### Sb (R-3m) with the thickness of a film with (10-11) faces varied to match a required surface energy

The exercise asked at which thickness of a film with (10-11) faces the surface energy of Sb (R-3m) reached 0.21 J/m², within 0.01 J/m². Calculations with PBE in Quantum ESPRESSO 7.5 were used to answer it. The available settings were 3.6, 7.2, 10.8 and 14.4 Å, and no calculations were made between or beyond them.

At 14.4 Å, the first calculation gave 0.31 J/m². With the first run at the end of the available range and its result too high, every remaining candidate lay on one side. We took 7.2 Å next and obtained 0.25 J/m². The direction was right, though the step was too small. A run at 3.6 Å, further along, gave 0.21 J/m². The value was within the tolerance of the target, which ended the search.